Among 10 crystals that contain sulfur, the aim is to find one with a density of 4.744 g/cm³, within 0.100 g/cm³, by calculating the density with PET-OMAD-S in UPET 0.3.1 for one candidate after another.

For every candidate the mean atomic mass is already known, as listed below.

```json
[
  {"candidate": "ScS (rock salt)", "mean atomic mass (u)": 39},
  {"candidate": "ZrHfS4 (P-4m2)", "mean atomic mass (u)": 66},
  {"candidate": "CdHgS2 (P4/mmm)", "mean atomic mass (u)": 94},
  {"candidate": "Lu2CdS4 (spinel)", "mean atomic mass (u)": 84},
  {"candidate": "LiAlS2 (I-42d)", "mean atomic mass (u)": 25},
  {"candidate": "Zn3Cd2SeS4 (R3m)", "mean atomic mass (u)": 63},
  {"candidate": "Ba2TiNbS6 (P-3m1)", "mean atomic mass (u)": 61},
  {"candidate": "ZnCd3S4 (Cm)", "mean atomic mass (u)": 66},
  {"candidate": "HfPbS3 (cubic perovskite)", "mean atomic mass (u)": 96},
  {"candidate": "KAgSb2S4 (C2)", "mean atomic mass (u)": 65}
]
```

The choice is guided by earlier results for crystals that contain sulfur: in these, a higher mean atomic mass mostly comes with a higher density.

First comes HfPbS3, with a density of 6.808 g/cm³. With the result above the target, ZrHfS4 is chosen for its lower mean atomic mass of 66 u. It gives 5.526 g/cm³. Next, because the value is too high, comes Ba2TiNbS6, whose mean atomic mass of 61 u is lower. Its result is 4.526 g/cm³. A straight line through the last two results puts the target at a mean atomic mass of about 62 u. Of those left, Zn3Cd2SeS4 comes nearest (63 u), and it gives 4.746 g/cm³. The crystal thus meets the target within the tolerance, and the search ended.